The question here is which of 10 crystals that contain tantalum has a bulk modulus of 186.00 GPa, within 5.00 GPa. The bulk modulus is calculated with PET-OMAD-S in UPET, for one candidate at a time.

Previous calculations have already established the formation energy of the candidates, and these values are listed here.

| candidate | formation energy (eV/atom) |
|---|---|
| HfTaC2 (P-6m2) | -0.73 |
| TaGaC2 (P3m1) | 0.37 |
| HfTa4C5 (R-3m) | -0.78 |
| TaNbB2 (Amm2) | -0.86 |
| Ta3SiGe2 (P-3m1) | -0.05 |
| YTaB4 (Pmmm) | -0.74 |
| TiTaSi2 (P-6m2) | -0.47 |
| ZrTiTa2Si4 (Pm) | -0.74 |
| Ta2NbMoC4 (Cm) | -0.48 |
| TaAlAgRu (F-43m) | -0.11 |

Earlier results for crystals that contain tantalum show that those with a higher formation energy mostly have a lower bulk modulus. This guides the choice among the candidates.

For the first candidate, Ta2NbMoC4, the bulk modulus is found to be 300.96 GPa. This is too high, so a crystal with a higher formation energy comes next: TaGaC2, whose formation energy is 0.37 eV/atom. It gives 159.64 GPa. Being too low, this points towards a lower formation energy. The candidate Ta3SiGe2, with a formation energy of -0.05 eV/atom, gives 156.32 GPa. That Ta3SiGe2 moves the result away from the target runs against the rule of thumb and indicates that more than the formation energy is involved. The search continues from here. To raise the result, a crystal with a lower formation energy is chosen, namely TaAlAgRu at -0.11 eV/atom, and it yields 189.33 GPa. This meets the target 186.00 GPa within the tolerance, and the search among the crystals concludes after four runs.